Among 15 crystals of space group R3m, one with a minimum direct gap of 0.842 eV is sought. The tolerance is 0.100 eV. Calculations run one by one with VASP and r2SCAN. Relaxation of the structures was done separately, with LDA. The candidates and their known mean atomic masses are listed below.

```
candidate    mean atomic mass (u)
Ga4InN5                      46.4
ZnHgS2                       82.5
Al2Ga3As2P3                  50.6
MgCdSe2                      73.7
Pb3AsPO8                     65.8
ZnHgSe2                     106.0
HfSi4GeN8                    34.0
MgHgSe2                      95.7
MgZn4CdS6                    49.2
MgZn4HgS6                    56.6
CaPt3PbO8                    73.9
Ga5AsP4                      54.7
MgZnSe2                      61.9
MgZn4PbS6                    57.1
CaSnO3                       41.4
```

This search draws on earlier results for crystals of space group R3m. In those, the minimum direct gap was mostly smaller when the mean atomic mass was higher. The next candidate is chosen accordingly. The calculation for MgCdSe2 comes first. Its minimum direct gap is 2.018 eV. The value is too high. The search moves to a higher mean atomic mass. For MgHgSe2, with 95.7 u, the result is 0.725 eV. This is below the target. The next candidate should have a lower mean atomic mass. The choice is ZnHgS2 (82.5 u), which gives 0.907 eV. The crystal matches the target within the tolerance. No further candidates are needed.